Sought is the one among 13 films with (100) faces whose net spin moment per atom equals 0.166 μB within 0.040 μB. Each candidate is calculated in turn with LDA using SIESTA. Structural relaxation preceded the calculations and was done with PBEsol. Listed below is the density of states near the Fermi level for each candidate, as found in earlier calculations.

| candidate | crystal structure | film | DOS within 0.2 eV of the Fermi level (states/eV per atom) |
|---|---|---|---|
| CaMnZn2(100) | P4/nmm | 4.0 Å | 0.7 |
| Co2Ru(100) | – | 9 Å, Co at the surface | 1.4 |
| VO2(100) | P4_2/mnm | 6.8 Å | 0.5 |
| Co3Pd(100) | Imm2 | 6.4 Å | 1.4 |
| MnAlGe(100) | P4/nmm | 7.7 Å | 0.7 |
| Sr2CoCu2S2O2(100) | I4/mmm | 7.6 Å | 0.4 |
| VMnO4(100) | Cmmm | 9.4 Å | 0.5 |
| Ni5Pd2(100) | C2/m | 12.0 Å | 1.7 |
| ScVSn2(100) | Pmn2_1 | 4.2 Å | 1.0 |
| HfVO4(100) | Cmmm | 9.8 Å | 0.3 |
| V2Ga4In(100) | – | 9 Å, In at the surface | 0.7 |
| Co4NiPd2(100) | – | 10 Å, Ni at the surface | 1.2 |
| Li4VMnO4F2(100) | – | 9 Å, Mn at the surface | 0.3 |

For films with (100) faces, earlier results point to a trend: a higher density of states near the Fermi level mostly comes with a larger net spin moment per atom. The choice of candidates follows it. Starting with Ni5Pd2(100), the calculation gives 0.604 μB. Since the result is too high, the next candidate has a lower density of states near the Fermi level. ScVSn2(100), with 1.0 states/eV per atom, gives 0.670 μB. Contrary to the rule of thumb, the result for ScVSn2(100) is further from the target. The density of states near the Fermi level alone does not settle the matter, and the search proceeds. The next candidate, VO2(100), has a lower density of states near the Fermi level (0.5 states/eV per atom), as the last result was too high. It gives 0.260 μB. Next is Sr2CoCu2S2O2(100), with a density of states near the Fermi level of 0.4 states/eV per atom, closest among the remaining candidates to the estimate of 0.4 states/eV per atom from a straight line through the last two results. It gives 0.258 μB. With the value above the target, HfVO4(100) is tried next for its lower density of states near the Fermi level of 0.3 states/eV per atom. The result is 0.167 μB. This is the crystal that was looked for, and the search ends here.